**Searching crystals that contain zinc for a target mean nearest-neighbour distance**

We searched 13 crystals that contain zinc for a mean nearest-neighbour distance of 1.961 Å within 0.030 Å, calculating one candidate at a time with PBEsol in VASP 6.6.1. The mean atomic mass is already known for all candidates:

```
candidate	mean atomic mass (u)
TiZnN2 (P3m1)	35
Mg2ZnCdTe4 (Cm)	92
ZnCdSe2 (P6_3mc)	84
Zn2CdHg3S6 (P3m1)	86
Zn2CuAuGe2 (R3m)	89
Zn3Al2Ge3N8 (Cmm2)	36
CaZn3O4 (Amm2)	38
MgZn9Sn2O12 (P31m)	43
MgZnNi2 (Heusler)	52
HfZnN2 (I4_1/amd)	68
ZnCo (WC type)	62
Na6ZnGa2 (C2/m)	38
Zn2SiSnO6 (R-3)	37
```

Among crystals that contain zinc, a higher mean atomic mass has mostly gone with a larger mean nearest-neighbour distance in earlier results. The choice follows this.

For ZnCdSe2, the first candidate, the result is 2.494 Å.

Too high. Next is MgZn9Sn2O12, with the lower mean atomic mass of 43 u, giving 1.997 Å.

Since the value is too high, we pick CaZn3O4 with its lower mean atomic mass (38 u) and obtain 1.982 Å.

The result is within tolerance, so this is the crystal sought, and the search ends after three runs.